Using r2SCAN in VASP 6.6.1, I searched for the strain along [010] under uniaxial stress at which the calculated transverse strain of ZrAlCu (Imma) equals 0.3 % to within 0.1 %. Calculations can be carried out only at the following settings: -3, -1.5, +1.5 and +3 %.

I began at +3 % and obtained -0.6 %. Given that a crystal that is stretched in one direction usually shrinks across it, and that the value so far was too low, the appropriate next setting was -1.5 %. At this setting I found 0.3 %. With this value inside the tolerance, I stopped the search after two runs in total.